The aim is to determine at which share of Sr replaced by La the volume per atom of SrSi2 (I4_1/amd) reaches 21.542 Å³, within 0.040 Å³. This is addressed with calculations at the LDA level in VASP. Calculations are available only at 0, 25, 50, 75 and 100 %.

A first calculation at 100 % yields 20.689 Å³. A value that is too low at the very edge of the range leaves only one direction open. Accordingly, 75 % is tried next, with a result of 20.862 Å³. Since the previous step went the right way but fell short, the next setting lies further on, at 50 %. It gives 21.079 Å³.

The result approached the target without reaching it, so the search continues in the same direction. At 25 % the value is 21.360 Å³. A straight line through the two most recent results suggests the target near 9 %. The closest available setting is at 0 %, and there the value is 21.567 Å³. With this result inside the tolerance, the search is complete after five runs.